The volume per atom of Ba2CaTeO6 (Fm-3m) should come to 14.0 Å³, within 0.1 Å³. I searched for the pressure that does this, using PBEsol in the unnamed code. We can only run it at 0, 3, 6 and 12 GPa.

I started at 0 GPa. That gave 14.7 Å³. So far the value is too high. Since pressure lowers the volume per atom, the next setting should be 3 GPa. It gives 14.3 Å³. A straight line through the two latest results hits the target near 5.3 GPa. The nearest setting is 6 GPa, and there the result was 14.0 Å³. This lies within the tolerance of the target. The search took three runs.